# Searching crystals that contain tungsten for a given Young's modulus

The question here is which of 13 crystals that contain tungsten has a Young's modulus of 258 GPa, within 9 GPa. We calculate the Young's modulus one candidate at a time with MACE-MPA-0 in MACE 0.3.16. Here is the volume per atom for each candidate, known from earlier calculations:

| candidate | structure | volume per atom (Å³) |
|---|---|---|
| NbW3 | Cmmm | 16.526 |
| Nb2W3C2N3 | P-6m2 | 10.441 |
| VWN2 | P-6m2 | 9.342 |
| TaWGe4 | P4/mmm | 15.983 |
| TiV2WO8 | P2/m | 11.124 |
| Co3Ni3WMo | P3m1 | 11.754 |
| CoPtW6 | P4/mmm | 15.137 |
| WMo2N3 | P-3m1 | 9.953 |
| GaWP | C2 | 14.309 |
| AlIn5WO12 | P1 | 12.331 |
| Ta2WMoC4 | Pmm2 | 10.830 |
| Nb3WSi8 | Immm | 14.292 |
| TiCr2WC2 | P4mm | 10.837 |

Earlier results give a useful rule for crystals that contain tungsten: where the volume per atom is larger, the Young's modulus is mostly lower. We let this guide the choice.

Starting with Ta2WMoC4, the Young's modulus is 390 GPa.

The result exceeds the target. The next choice, Nb3WSi8, has a larger volume per atom of 14.292 Å³ and gives 322 GPa.

The result exceeds the target, so a larger volume per atom is needed. TaWGe4 has 15.983 Å³ and gives 264 GPa.

That matches the target of 258 GPa, and we can stop after three runs.